### Matching the volume per atom of VO2 (P4_2/mnm) to a goal through the pressure

Using LDA in VASP 6.6.1, we look for the pressure that brings the volume per atom of VO2 (P4_2/mnm) to 9.213 Å³, with a tolerance of 0.020 Å³. The available settings are limited to 0, 2.5, 5 and 10 GPa.

At 0 GPa, the first calculation yields 9.329 Å³. Our current value is too high, and pressure lowers the volume per atom. The search therefore moves to 2.5 GPa, which gives 9.246 Å³. Still short of the target, though closer. Going further, to 10 GPa, we obtain 9.024 Å³. At 2.5 GPa we are on one side of the target and at 10 GPa on the other. A run at 5 GPa, between the two, gives 9.169 Å³. Neither 2.5 GPa nor 5 GPa, which are neighbours among the settings, gives a result within the tolerance, although the target of 9.213 Å³ lies between their results. The closest is 2.5 GPa, with 9.246 Å³. A straight line between the two points reaches the target at about 3.6 GPa.